This search concerns TiSi2 (Fddd): which pressure brings its volume per atom to 13.164 Å³, within 0.050 Å³? Each run is a calculation with PBEsol in VASP 6.6.1. Runs can be carried out at the following settings only: 0, 4, 8 and 12 GPa.

A first run is made at 0 GPa. It gives 13.791 Å³. It is known that pressure lowers the volume per atom. With the current value too high, this points to 8 GPa as the next setting, which gives 13.148 Å³. This agrees with the target of 13.164 Å³ within the tolerance. The search stops. By interpolation between the runs, the exact value of 13.164 Å³ corresponds to about 7.80 GPa.